To find out which strain along [0001] under uniaxial stress gives Co3PtSnS2 (R-3m) a mean nearest-neighbour distance of 2.2708 Å, within 0.0005 Å, we carry out a series of PBEsol calculations in GPAW. Calculations are available only at the following settings: -1.6, -0.8, 0, +0.8 and +1.6 %.

We begin at 0 % and obtain 2.2734 Å.
With the result too high, we can rely on a simple physical fact: stretching a crystal usually moves its atoms apart. The setting that this suggests next is -0.8 %, and it gives 2.2706 Å.
This is within the tolerance, so the search ends here after two runs.
Exactly 2.2708 Å would correspond, by interpolation between the runs, to about -0.743 %.